This memo sets out a search for the share of Se replaced by Te giving Pb2SeS (single layer) a band gap of 1.155 eV within 0.010 eV, using LDA calculations in GPAW. Before these calculations, all structures had been relaxed using r2SCAN. Runs are limited to 0, 25, 50, 75 and 100 %, and no intermediate settings are available.

We began at 0 %, which gives 1.362 eV. Because the first setting was at the edge of the range and its value was too high, the remaining settings all lie in one direction. 50 % follows and returns 1.203 eV. On a linear estimate the target lies at roughly 65 %, so the next run was at 75 %. It gives 1.161 eV. This is within tolerance of the target, so the search ends after three runs.